The question is at which biaxial strain in the (0001) plane the Fermi velocity of FeNiPt (P3m1) reaches 4.34 ×10⁵ m/s, within 0.01 ×10⁵ m/s, and r2SCAN calculations in VASP 6.6.1 are used to find it. Before these calculations, all structures had been relaxed with PBE. We can run the calculation at -1.5, -1, -0.5 and 0 % and at no other setting.

The search begins at 0 %, which gives 4.25 ×10⁵ m/s. The first run used the setting at the very end of the range, and its result was too low, so the search continued with the settings on the only side left, beginning with -0.5 %. It gave 4.34 ×10⁵ m/s. That meets the target within the tolerance, so we can stop here.